**Searching crystals that contain phosphorus for a given elastic constant C13**

Target: an elastic constant C13 of 55.9 GPa, within 2.0 GPa. Candidates: 12 crystals that contain phosphorus. Each is calculated in turn with PBE in GPAW.

Earlier calculations give the mean nearest-neighbour distance of each candidate:

```
candidate  structure  mean nearest-neighbour distance (Å)
GaB2P3          P3m1                               2.0352
TaNbP2         P-6m2                               2.5433
CuPbPF        P4/mmm                               2.3067
BaCd2AsP        P4mm                               2.7863
In2AsP           R3m                               2.6018
Al5AsP4          I-4                               2.3956
Na3P        P6_3/mmc                               2.8906
LiBeP         P4/nmm                               2.3507
YPbPS         P4/mmm                               2.9032
InBSbP          P3m1                               2.2169
K4BeAsP          R3m                               2.7818
Rb2Na2PBr       P4mm                               3.1156
```

Among crystals that contain phosphorus, a larger mean nearest-neighbour distance has mostly gone with a lower elastic constant C13 in earlier results. The choice follows this trend.

First: CuPbPF. Result: 30.6 GPa. The result falls short of the target, so a crystal with a smaller mean nearest-neighbour distance follows. GaB2P3, with 2.0352 Å, gives 55.9 GPa. This is the crystal that was looked for, so the search ends.